**Which of the crystals of space group P2_1/m has the wanted Young's modulus**

Which of 9 crystals of space group P2_1/m comes to a Young's modulus of 234 GPa, give or take 10 GPa? To find out, PET-OMAD-S calculations in UPET are run for one candidate at a time. Values of the formation energy from earlier calculations are available for all candidates and are shown below.

| candidate | formation energy (eV/atom) |
|---|---|
| Nb4CN | -0.7522 |
| ZrTiSi2 | -0.9150 |
| ScGaInN3 | -0.6584 |
| CuAg2Sn | 0.0000 |
| YSc2N3 | -1.9811 |
| Zr2TaNbN4 | -1.6377 |
| Si2SnN4 | -0.6959 |
| Cu2AgSn | 0.0130 |
| TaNb | -0.0006 |

Within crystals of space group P2_1/m, previous results suggest that a higher formation energy usually comes with a lower Young's modulus, so the formation energy serves as a guide.

The calculation for CuAg2Sn, the first candidate, yields a Young's modulus of 76 GPa.

Since the result lies below the target, the next candidate should have a lower formation energy. The crystal ZrTiSi2, with -0.9150 eV/atom, gives 229 GPa.

This meets the target of 234 GPa within the tolerance, so this crystal is the match, after two runs.